## Target elastic constant C11 among crystals of space group I-4m2 that contain boron

Calculations with PET-OMat-S in UPET were made, one candidate at a time, to find which of 11 crystals of space group I-4m2 that contain boron had an elastic constant C11 of 207.6 GPa within 8.0 GPa.

Earlier calculations had already given the formation energy of every candidate. These values are listed below.

| candidate | formation energy (eV/atom) |
|---|---|
| FePdB2 | -0.13 |
| CoNiB2 | -0.29 |
| B3PN2 | -0.53 |
| CoRuB2 | -0.24 |
| CoPtB2 | -0.07 |
| Al2BAsP2 | -0.25 |
| CoPdB2 | -0.12 |
| In2BP3 | 0.05 |
| YCoAgB2 | -0.08 |
| TbCoAgB2 | -0.06 |
| AlB2AsP2 | -0.18 |

The choice was guided by earlier results for crystals of space group I-4m2 that contain boron, in which a higher formation energy mostly went with a lower elastic constant C11.

The search began with CoPtB2, which gave 369.7 GPa. Since the value exceeded the target, In2BP3, with its higher formation energy of 0.05 eV/atom, was taken next, giving 129.3 GPa. Since the value fell short of the target, TbCoAgB2, with its lower formation energy of -0.06 eV/atom, was taken next, giving 205.1 GPa. This crystal met the target within the tolerance, so the search ended here.